There are 11 crystals that contain vanadium. We need one with a minimum direct gap of 2.1 eV within 0.1 eV. Each candidate is run separately with HSE06 in the unnamed code. The table lists the volume per atom for each candidate, from earlier calculations.

```
candidate  structure  volume per atom (Å³)
ScVO4         I4_1/a                  10.4
BiVO4         I4_1/a                  12.7
Mg2V2O7         C2/m                  12.1
YVO4          I4_1/a                  11.7
BiVO4       I4_1/amd                  14.3
LuVO4       I4_1/amd                  12.8
VAg3Te4        P-43m                  34.3
LuScV2O8       I-4m2                  12.2
Na3VTe4        P-43m                  54.3
MgV2O6          C2/m                  13.2
Li3VTe4        P-43m                  36.0
```

Guide for the choice: among crystals that contain vanadium, a larger volume per atom has mostly come with a smaller minimum direct gap in earlier results.

First candidate: MgV2O6. Its minimum direct gap is 4.5 eV.

Too high, so we look for a larger volume per atom. Li3VTe4 has 36.0 Å³. It gives 2.1 eV.

This is the crystal in question, and the search is done.